For BiSbTe3 (single layer), we look for the biaxial strain in its plane at which the ionisation energy equals 5.129 eV within 0.010 eV. Each run uses PBEsol in GPAW 26.7.0. The calculations cover only the settings 0, +1.5, +3 and +4.5 %.

We start the search at +1.5 %, which gives 5.234 eV.

The value exceeds the target, and one point alone gives no direction. We therefore run at 0 % and find 5.132 eV.

Here the result reaches the target of 5.129 eV within the tolerance, and the search ends.